A value of the strain along [100] under uniaxial stress is sought for which Rb4SiO4 (P-1) has a minimum direct gap of 2.484 eV, within 0.004 eV. The minimum direct gap is calculated with LDA using SIESTA. Structural relaxation was carried out in advance with r2SCAN. Runs are limited to the following settings: -3, -2, -1 and 0 %.

The search is begun at 0 %, where 2.472 eV is found. At the outermost setting used in the first run, the value came out too low, which leaves only the settings on one side. Of these, -2 % is taken next and gives 2.552 eV. Since the target falls between the values obtained at -2 % and 0 %, a run is made at -1 %, between them, giving 2.491 eV. A setting that meets the tolerance is not found. The target, 2.484 eV, is bracketed by the results for the neighbouring settings -1 % and 0 %. The closer of these is -1 %, which gives 2.491 eV. An estimate of about -0.6 % for the setting that would reach the target is obtained by linear interpolation.

A complete record of the runs, arranged in the order of execution, is given in the table below.

```
strain (%)  minimum direct gap (eV)
0                             2.472
-2                            2.552
-1                            2.491
```